Finding the biaxial strain in the (10-10) plane that gives SiPbC2 (P3m1) a target minimum direct gap

Target: a minimum direct gap of 0.667 eV for SiPbC2 (P3m1), to within 0.007 eV, by varying the biaxial strain in the (10-10) plane. Calculations were done with PBE in the unnamed code. We can carry out calculations at -1.5, -1, -0.5 and 0 %, and at no other settings.

At −1 % the result is 0.708 eV. Too high, but a single run gives no direction, so we added a run at −1.5 %. It gives 0.751 eV. Drawing a straight line through the last two results suggests about −0.52 %. The nearest setting we can use is −0.5 %, giving 0.663 eV. This is close enough to 0.667 eV, and the search ends after three runs.